**A search over strain along [100] under uniaxial stress for a target mean nearest-neighbour distance in Ni8Si7Ge (Pm)**

Aim of this experiment: find the strain along [100] under uniaxial stress that brings the mean nearest-neighbour distance of Ni8Si7Ge (Pm) to 2.278 Å (tolerance 0.001 Å). Method: r2SCAN, as implemented in the unnamed code. For this question, only the settings 0, +1.5, +3 and +4.5 % are open to us in the runs.

We begin with +3 %, which yields 2.284 Å. Known from physics: stretching a crystal usually moves its atoms apart. With the current value too high, the search moves to +1.5 % and obtains 2.278 Å. The result is within the tolerance, which completes the search. In total we made two runs.